Aim: find among 14 crystals that contain mercury one whose mean nearest-neighbour distance is 2.562 Å, within 0.050 Å. Candidates are run one by one with rVV10 in the unnamed code. Below, for each candidate, is its mean atomic mass, which is known beforehand.

```
candidate    structure  mean atomic mass (u)
Hg3SnTe2Se2         Pm                141.70
Hg3Bi2S2Cl8       C2/m                 91.16
HgH6C2          P2_1/c                 25.63
HgPbSe2           P3m1                141.43
ZnHgSn2S4       P4/nmm                 78.95
HgPbS2            P3m1                117.98
HgSe            P3_221                139.78
HgH4C3Br2N         P-1                 37.68
HgPbSe2          P-6m2                141.43
Cd3HgO4           P2/m                 75.23
NaHgB2C2         P-3m1                 44.87
HgS             P3_221                116.33
HgPb3O4         P4/mmm                110.77
HgO             P3_221                108.29
```

Earlier results for crystals that contain mercury show that those with a higher mean atomic mass mostly have a larger mean nearest-neighbour distance, which guides the choice here. A first run on HgH6C2 returns a mean nearest-neighbour distance of 1.213 Å. Too low. Moving to a higher mean atomic mass, we try HgSe (139.78 u), which gives 2.589 Å. This crystal is the one sought, and the search ends.